We are looking among 13 crystals of three elements for one with a Debye temperature of 315.06 K, give or take 10.00 K. Candidates are calculated one by one with PET-OMat-S in UPET. Earlier calculations give the following volume per atom for each candidate.

<table>
<tr><th>candidate</th><th>structure</th><th>volume per atom (Å³)</th></tr>
<tr><td>Cd3TeS2</td><td>P3m1</td><td>29.332</td></tr>
<tr><td>SrCaTe2</td><td>P4/mmm</td><td>35.511</td></tr>
<tr><td>AlCoAg2</td><td>P3m1</td><td>15.360</td></tr>
<tr><td>TaW2Mo</td><td>C2/m</td><td>16.501</td></tr>
<tr><td>Hf2SiGe</td><td>Pmc2_1</td><td>17.814</td></tr>
<tr><td>Fe2TeSe3</td><td>Pm</td><td>17.756</td></tr>
<tr><td>CdSnS2</td><td>Pmmm</td><td>22.933</td></tr>
<tr><td>Fe5Co3Pd2</td><td>P4/mmm</td><td>12.441</td></tr>
<tr><td>ZnGeN2</td><td>R-3m</td><td>9.852</td></tr>
<tr><td>Ti2CoCu</td><td>P4mm</td><td>13.779</td></tr>
<tr><td>FeCoNi6</td><td>P4/mmm</td><td>10.903</td></tr>
<tr><td>CrMoAs4</td><td>P2/m</td><td>18.347</td></tr>
<tr><td>Al3FeNi4</td><td>Cmmm</td><td>11.903</td></tr>
</table>

Within crystals of three elements, the Debye temperature is mostly lower when the volume per atom is larger, based on earlier results. We lean on that here.

We start with Fe5Co3Pd2. Its Debye temperature is 404.33 K.

Too high. Next is CrMoAs4, whose volume per atom is larger at 18.347 Å³, and it gives 375.82 K.

The straight line through the two most recent results hits the target at about 30.934 Å³ in volume per atom. Nearest remaining is Cd3TeS2, at 29.332 Å³, giving 182.42 K.

A linear estimate from the last two points lands at about 21.798 Å³ for volume per atom. The closest remaining candidate is CdSnS2 (22.933 Å³), which gives 247.98 K.

Closing note on this search. The results so far, read together with the guiding rule, put the volume per atom of the wanted crystal between 18.347 Å³ and 22.933 Å³. Among the candidates not yet tried, none has a volume per atom in that range. Nearest so far: 375.82 K, for CrMoAs4.